We want to find the number of layers at which ZrSeS (P3m1) has an electron affinity of 5.25 eV, give or take 0.01 eV. To find it, we run PBE+D3(BJ) in GPAW. The set of possible runs is limited to 1, 2, 3 and 5 layers.

So first we try 5 layers. That gives 5.28 eV.

So the opening run was at the edge of the range, and it gave too high a value. There is no room to go further out, which means every remaining candidate is on one side. We take 3 layers next and get 5.25 eV.

Since this is within the tolerance of the target value, there is no need for another run.